### Which of the crystals that contain niobium reaches a given density

Among 10 crystals that contain niobium, the search looks for one with a density of 6.9 g/cm³ (within 0.2 g/cm³). Each candidate is calculated separately with HSEsol+SOC in the unnamed code. Below, the candidates are listed with their mean atomic mass, which did not need to be calculated for the search.

```
candidate  structure  mean atomic mass (u)
TaNbN2          Pmma                  75.5
TiNb2WC4        P3m1                  58.2
NbB             Cmcm                  51.9
TaNbGa2O8         P2                  45.1
TiNb2GeC4       P3m1                  44.3
Ti2Nb           Cmcm                  62.9
Nb5Mo3        P4/mmm                  94.0
TiNbCN          P4mm                  41.7
TiNb2SiC4       P3m1                  38.7
TiTaNb2C4       P3m1                  57.8
```

Among crystals that contain niobium, earlier results suggest that a higher mean atomic mass mostly goes with a higher density. The search uses this to choose the next candidate.

Nb5Mo3 is calculated first, with a result of 9.5 g/cm³. Too high, so the next choice is TaNbN2, whose mean atomic mass is lower (75.5 u). The result is 12.2 g/cm³. TaNbN2 did not follow the rule of thumb: its result lies further from the target. The mean atomic mass is therefore not all that matters. The search goes on. To bring the result down, the search picks a crystal with a lower mean atomic mass: TiNbCN (41.7 u). It gives 6.9 g/cm³. With this result the search is complete. It took three runs in total.